The task: among 13 crystals that contain bromine, find one with an effective electron mass of 0.383 mₑ, give or take 0.020 mₑ. Each candidate is calculated separately with r2SCAN, using VASP.

The table below lists the band gap of each candidate, known from earlier calculations.

| candidate | structure | band gap (eV) |
|---|---|---|
| Li6VBr4Cl4 | I4/mmm | 2.44 |
| CuBr | zinc blende | 0.89 |
| CsSnBr2Cl | P4/mmm | 0.67 |
| RbBr | CsCl type | 4.83 |
| KPbBr3 | Pnma | 3.72 |
| Cu3AgBr4 | P-43m | 0.81 |
| Mg4AsBr5 | P-62m | 2.40 |
| Ca2I3Br | C2/m | 4.07 |
| Na4Br3Cl | Pm-3m | 5.22 |
| CaBrCl | P2/m | 5.41 |
| CsMgBr3 | R-3m | 4.50 |
| Cs2SnBr4Cl2 | I4/mmm | 1.99 |
| K2BrCl | R-3m | 5.22 |

For crystals that contain bromine, earlier results show the band gap and the effective electron mass mostly rising together, so a larger band gap suggests a larger effective electron mass. That guides our choice.

Starting with Cu3AgBr4, we get 0.190 mₑ.

Being below the target, the result points to a larger band gap. For Mg4AsBr5 (band gap 2.40 eV), the calculation gave 0.271 mₑ.

A linear estimate from the last two results suggests a band gap of roughly 4.60 eV. We take CsMgBr3, whose band gap of 4.50 eV is nearest, and get 0.391 mₑ.

This crystal meets the target, and we have found it after three runs.